Using SIESTA 5.4.2 with PBEsol, candidates from 13 crystals that contain bromine are calculated one by one until the effective electron mass matches 0.36 mₑ within 0.01 mₑ. Known from earlier calculations, the minimum direct gap of each candidate is given in the following table.

\begin{tabular}{lr}
\hline
candidate & minimum direct gap (eV) \\
\hline
RbPbBr3 (cubic perovskite) & 1.5 \\
Sc2BrNF2 (P-6m2) & 1.9 \\
Rb2IBrO6 (Cm) & 1.9 \\
Li2AgSbBr6 (Fm-3m) & 1.9 \\
Cs4SnPb3Br12 (Im-3m) & 1.1 \\
Cs6Br4O (R-3c) & 2.1 \\
Cs2AgSbBr6 (Fm-3m) & 1.9 \\
Li4BrCl3 (R-3m) & 5.1 \\
Cd3Br4F2 (I4/mmm) & 1.8 \\
Li3Ag2BrCl4 (R3m) & 2.0 \\
K2IBrO6 (Cm) & 1.6 \\
Cs4GePb3Br12 (Im-3m) & 1.2 \\
LiPbBr3 (cubic perovskite) & 1.4 \\
\hline
\end{tabular}

Earlier results for crystals that contain bromine show that those with a larger minimum direct gap mostly have a larger effective electron mass, and this guides the choice.

1. As a first candidate, RbPbBr3 gives 0.19 mₑ.
2. Since the result is too low, we pick a crystal with a larger minimum direct gap, namely Cd3Br4F2 (1.8 eV), and get 0.25 mₑ.
3. Taking a straight line through the last two points, the target falls at a minimum direct gap of about 2.4 eV. Nearest among the rest is Cs6Br4O at 2.1 eV, giving 0.33 mₑ.
4. Too low. A larger minimum direct gap is needed, so Li4BrCl3 (5.1 eV) is next, giving 0.40 mₑ.

After four runs, the search stops without a match. The results so far and the rule behind the search say that the wanted crystal should have a minimum direct gap between 2.1 eV and 5.1 eV. None of the untried candidates falls in that range. The closest result was that of Cs6Br4O, with 0.33 mₑ.